Here the question is which of 12 crystals of space group Imm2 that contain sulfur gives a band gap of 2.485 eV. A deviation of 0.100 eV is allowed. The band gap is calculated candidate by candidate, using LDA in GPAW 26.7.0. We start from known values. Earlier calculations give the mean nearest-neighbour distance of all candidates, listed here.

```
candidate,mean nearest-neighbour distance (Å)
Li2Bi2Se3S,2.74
MgZn2S3,2.31
ZnCdHgS3,2.40
MgHg2Te2S,2.63
Sc2GeTe3S,2.71
Zn2CdS3,2.32
Na2Bi2Se3S,2.84
Zn2BeS3,2.15
Ag2Bi2Se3S,2.74
Sc2GeTeS3,2.46
Pb4Se3S,2.89
Zn2HgS3,2.32
```

Earlier results cover crystals of space group Imm2 that contain sulfur. In them, the band gap is mostly smaller where the mean nearest-neighbour distance is larger. This helps decide which candidate to try.

1. The first candidate is Sc2GeTe3S. Its band gap comes out at 0.000 eV.
2. The result is below the target. A crystal with a smaller mean nearest-neighbour distance is needed. Zn2BeS3 has a mean nearest-neighbour distance of 2.15 Å, and it gives 2.844 eV.
3. This lies above the target. A larger mean nearest-neighbour distance should help. Zn2CdS3 is taken next, with a mean nearest-neighbour distance of 2.32 Å. The result is 1.576 eV.
4. The value is too low. The next crystal, MgZn2S3, has a smaller mean nearest-neighbour distance: 2.31 Å. It gives 2.446 eV.

The value lies within the tolerance. The crystal we wanted has been found.